Screening crystals of space group P-3m1 that contain sulfur by refractive index

The aim is to find, among 9 crystals of space group P-3m1 that contain sulfur, one whose refractive index comes to 2.242, within 0.030. I ran PBEsol in VASP 6.6.1 for one candidate at a time. Earlier calculations give the band gap for all candidates. I list them below.

```
candidate  band gap (eV)
Ca2MgS3             2.33
Y2S3                1.60
Hf2SN2              0.79
Sr3SeS2             2.10
Ca3SeS2             1.93
Ba3SeS2             1.91
KIrS2               1.20
LiGaS2              1.38
Ba2SnS3             1.40
```

For crystals of space group P-3m1 that contain sulfur, the earlier data suggest a pattern: the band gap and the refractive index mostly move in opposite directions. So when I needed a lower refractive index, I looked at candidates with a larger band gap.

The search began with Ba3SeS2, which gave a refractive index of 2.276. Since the result was too high, the next candidate needed a larger band gap. I chose Ca3SeS2, with 1.93 eV, and got 2.332. The result for Ca3SeS2 moved away from the target, against the rule of thumb, so the band gap is not all that counts here. I carried on with the search regardless. Since the result was too high, the next candidate needed a larger band gap. I chose Sr3SeS2, with 2.10 eV, and got 2.250. This crystal is the one I was looking for, so the search ends here.